The task is to find, among 9 crystals of space group P4mm that contain ruthenium, one with a Young's modulus of 253.32 GPa, to within 5.00 GPa. Each candidate is calculated separately with PET-OMat-S in UPET.

Earlier calculations give the formation energy for every candidate, as listed below.

| candidate | formation energy (eV/atom) |
|---|---|
| Cd3CoAgRu3 | 0.34 |
| CuPtIrRu | -0.03 |
| Ti2Al3NiRu4 | -0.70 |
| TiNiRuW | -0.17 |
| Ru4SbP | 0.02 |
| Al3CoPtRu | -0.77 |
| Ru4BiP | 0.25 |
| Ru4AsP | -0.11 |
| TiVMnRu | -0.44 |

To choose among the candidates, we use what earlier results for crystals of space group P4mm that contain ruthenium show: a higher formation energy mostly comes with a lower Young's modulus. The first calculation, for Ru4BiP, gives a Young's modulus of 101.40 GPa. The result falls short, and the next choice is Ti2Al3NiRu4, whose formation energy of -0.70 eV/atom is lower. It yields 250.09 GPa. This is close enough to 253.32 GPa, so this crystal is the answer to the search.